Search among crystals of four elements for a specified density of states near the Fermi level

This search concerns 8 crystals of four elements, of which one with a density of states near the Fermi level within 0.1 states/eV per atom of 0.7 states/eV per atom is to be found. Each candidate is evaluated separately in CP2K with PBEsol. The geometries were taken from an earlier relaxation with r2SCAN+D3(BJ).

The candidates and their previously known mean atomic masses are as follows.

```
candidate,mean atomic mass (u)
Ga2CdSiO6,38
HfZnGa2O6,48
ZnGa2GeO6,37
HfWTe2Se2,129
NbMoSe2S2,68
NbPtSe2S2,85
NbReSe2S2,84
Ga2CuSiO6,33
```

Among crystals of four elements, a higher mean atomic mass has mostly been found together with a higher density of states near the Fermi level in earlier results, and the search is guided accordingly.

The search begins with HfZnGa2O6, giving 0.1 states/eV per atom. As the last result is too low, NbPtSe2S2, with a higher mean atomic mass (85 u), was calculated next and gave 0.7 states/eV per atom. The target of 0.7 states/eV per atom is thereby met within the tolerance, and this crystal is identified as the one sought.